# Density of Se (P3_221) tuned by pressure

Goal: a density of 5.70 g/cm³ (within 0.04 g/cm³) for Se (P3_221), to be reached by adjusting the pressure. All runs used PBE+D3(BJ) in ABINIT. The runs were limited to 0, 1.5, 3, 4.5 and 6 GPa. No other settings were possible.

The series began at 0 GPa, with a result of 5.40 g/cm³. The value so far was too low. Since pressure raises the density, the next run used 3 GPa, on the side this pointed to, and gave 5.90 g/cm³. The last two results, joined by a straight line, put the target near 1.8 GPa. The next run was at 1.5 GPa, the closest available, and gave 5.69 g/cm³. The result lay within the tolerance, so the search stopped there.

The table below records every run, in the order in which it was carried out.

\begin{tabular}{lr}
\hline
pressure (GPa) & density (g/cm³) \\
\hline
0 & 5.40 \\
3 & 5.90 \\
1.5 & 5.69 \\
\hline
\end{tabular}